**Search over biaxial strain in the (0001) plane for a given maximum zone-centre phonon frequency without LO shift of MgZn3O4 (P3m1)**

This search determines the biaxial strain in the (0001) plane that gives MgZn3O4 (P3m1) a maximum zone-centre phonon frequency without LO shift of 577.9 cm⁻¹ within 2.0 cm⁻¹. Each run is a PBE calculation in the unnamed plane-wave code. No runs can be made at settings other than -2.4, -1.2, 0, +1.2 and +2.4 %.

A first run at 0 % yields 567.1 cm⁻¹. The result lies below the target. With only one run the trend is unknown, so -2.4 % is tried next and gives 592.2 cm⁻¹.

Fitting a straight line to the last two results puts the target near -1.0 %. The run is made at -1.2 %, the nearest available setting, giving 579.1 cm⁻¹. This run is within the tolerance. No further settings are tried.